At what biaxial strain in the (001) plane does Ge2Pb2Te3Se3 (Cm) reach a density of 6.609 g/cm³, within 0.009 g/cm³? Calculations with rVV10 in the unnamed code can answer that, as follows. The set of settings is fixed at -3, -1.5, 0, +1.5 and +3 %, and runs outside that set are not possible.

A first run at -1.5 % comes out at 6.666 g/cm³. So far the result is too high, and because stretching a crystal usually lowers its density, the search moves to +1.5 %. That run gives 6.570 g/cm³. Drawing a straight line through the last two points puts the target near +0.3 %. I used 0 %, the closest available setting, and got 6.612 g/cm³. That counts as a match for the target, and the search is finished after three runs.